# Finding the shear strain between [001] and [110] that gives ZnBeGeSnP4 (I-4) a chosen band gap

This section looks for the shear strain between [001] and [110] at which ZnBeGeSnP4 (I-4) has a band gap of 1.267 eV. A deviation of 0.007 eV is allowed. The calculations use r2SCAN in the unnamed plane-wave code. The atomic positions and cells were relaxed with PBEsol beforehand. The calculations can only be done at 0, +0.75, +1.5 and +2.25 %.

The first run, at 0 %, gives 1.310 eV.

A value above the target at the end of the range leaves only one direction open. The run with +1.5 % comes next and gives 1.253 eV.

The results at 0 % and +1.5 % are on opposite sides of the target. I therefore chose +0.75 %, which lies between them. The result is 1.290 eV.

No setting meets the target of 1.267 eV. It falls between the results for +0.75 % and +1.5 %, which are neighbours. Both results miss the tolerance. The best choice is +1.5 %, which gives 1.253 eV. Linear interpolation puts the target at about +1.22 %.